**Search of crystals of space group Cm that contain sulfur for a set value of effective electron mass**

Which of 14 crystals of space group Cm that contain sulfur has an effective electron mass of 0.41 mₑ, within 0.02 mₑ? To answer this, the effective electron mass is calculated for one candidate at a time with PBEsol in GPAW.

The following table lists the band gap of the candidates, drawn from calculations carried out earlier.

```
candidate	band gap (eV)
Cd4TeS3	0.363
Mg5Zn3TeSeS6	1.300
Cd4Pb4SeS7	1.249
Mg5HgSe5S	1.578
Na2CdSnSe3S	0.825
ScAlGaInS6	1.364
Cd3TeSeS	0.420
Zn6TeSe3S2	1.067
MgCd4HgSe3S3	0.696
Cs6ZnSnS6	1.939
Cd7HgS8	0.847
Ta2BiPS4O4	2.064
Na2MgSnSe3S	0.958
Mg2ZnCdSeS3	1.979
```

The choice is guided by earlier results for crystals of space group Cm that contain sulfur: within that group, those with a larger band gap mostly show a larger effective electron mass.

First, Na2CdSnSe3S is calculated, giving an effective electron mass of 0.19 mₑ. Since the result falls short of the target, Mg5Zn3TeSeS6 is chosen next for its larger band gap of 1.300 eV. Its value is 0.20 mₑ. This is too low, so the next candidate has a larger band gap: Mg5HgSe5S, with 1.578 eV. It gives 0.16 mₑ. The result for Mg5HgSe5S moved away from the target, against the rule of thumb, so band gap is not all that counts. The search continues. Since the result falls short of the target, Ta2BiPS4O4 is chosen next for its larger band gap of 2.064 eV. Its value is 0.90 mₑ. A linear estimate based on the last two results puts the required band gap at about 1.742 eV. The nearest candidate left is Cs6ZnSnS6, with 1.939 eV, and the calculation gives 0.42 mₑ. The crystal sought has therefore been found, after five runs.